The aim is to find the biaxial strain in the (100) plane at which NaLiAu2Ge2 (Imm2) has a density of 8.254 g/cm³, to within 0.009 g/cm³. Calculations use r2SCAN in VASP. The choice of setting is limited to 0, +0.8, +1.6 and +2.4 %.

We start at 0 %. The result is 8.313 g/cm³.

The last result is too high, and stretching a crystal usually lowers its density. The next setting is +0.8 %. It yields 8.251 g/cm³. This is within the tolerance, so the search ends.